**Finding the pressure at which VSi5C6 (P-4m2) reaches a given density**

At what pressure does the density of VSi5C6 (P-4m2) reach 3.44 g/cm³, within 0.01 g/cm³? To be settled by PBE calculations in VASP 6.6.1. Calculations are limited to the settings 0, 2.5, 5, 7.5 and 10 GPa.

At 0 GPa the result is 3.40 g/cm³. 2.5 GPa next, because the value is too low and pressure raises the density. Result: 3.44 g/cm³. That meets the target of 3.44 g/cm³ within tolerance. No further runs needed.